### Finding the biaxial strain in the (001) plane that gives KLaRu2O6 (Amm2) the wanted mean nearest-neighbour distance

At which biaxial strain in the (001) plane does the mean nearest-neighbour distance of KLaRu2O6 (Amm2) reach 2.106 Å, within 0.002 Å? I ran PBEsol calculations in the unnamed code to find out. The settings we could run are 0, +1.2, +2.4 and +3.6 %. Nothing in between was computed.

Run 1 at 0 % comes out at 2.075 Å. Stretching a crystal usually moves its atoms apart. Given that the value is too low, +1.2 % is the sensible next setting, and it gives 2.084 Å.

Drawing a straight line through the last two results puts the target near +4.1 %. I ran the nearest setting, +3.6 %, and got 2.106 Å. Close enough to the target of 2.106 Å. Done after three runs.